Which of 8 crystals of space group R-3m has a bulk modulus of 44.35 GPa, within 7.00 GPa? The bulk modulus is calculated with PET-OMat-S in UPET 0.3.1, one candidate at a time.

Earlier calculations give the mean nearest-neighbour distance for each candidate, as follows.

```
candidate,mean nearest-neighbour distance (Å)
CrW4,2.70
CaGe2,2.73
Mg4SnSe3S2,2.73
Ta2Co9Mo,2.49
Sn5Bi,3.14
Ag2SeS,2.68
ZrNbH4,2.00
Al4CoNi,2.44
```

For crystals of space group R-3m, earlier results link a larger mean nearest-neighbour distance to a lower bulk modulus in most cases. The choice follows this rule.

The first candidate is Ta2Co9Mo, with a bulk modulus of 223.34 GPa. The value lies above the target, so Sn5Bi is chosen for its larger mean nearest-neighbour distance, 3.14 Å. It yields 33.56 GPa. The value falls short of the target, so the next candidate has a smaller mean nearest-neighbour distance. CaGe2, at 2.73 Å, gives 48.69 GPa. That is close enough to the target, and this crystal is the one looked for.